This search runs through 12 crystals that contain indium one by one. It stops at a minimum direct gap of 3.395 eV, within 0.100 eV. All calculations use AM05 in Quantum ESPRESSO 7.5. The structures were relaxed beforehand with PBEsol.

The table below gives the known mean atomic mass of each candidate.

| candidate | structure | mean atomic mass (u) |
|---|---|---|
| Sc2GaIn2N5 | R3m | 45.9 |
| Al2GaInO6 | R3 | 33.5 |
| ScInCu2O4 | P-3m1 | 43.9 |
| Zn3AlInO6 | R3m | 39.4 |
| InAgAsCl | R3m | 83.3 |
| ScAlInN3 | P3m1 | 38.1 |
| AlInO3 | P6_3/mmc | 38.0 |
| In3AsP2 | Cm | 80.2 |
| ScGaIn2N4 | R3m | 50.0 |
| Sc2InN3 | I4/mmm | 41.1 |
| Sc2InN3 | C2/m | 41.1 |
| AlInAsP | R3m | 61.9 |

For crystals that contain indium, mean atomic mass and minimum direct gap tend to move in opposite directions. Earlier results show a higher mean atomic mass mostly paired with a smaller minimum direct gap. This steers the choice.

ScGaIn2N4 is calculated first. It gives 1.257 eV. The result is too low. Next is Al2GaInO6, with a lower mean atomic mass (33.5 u). It gives 3.330 eV. This crystal meets the target of 3.395 eV. The search stops.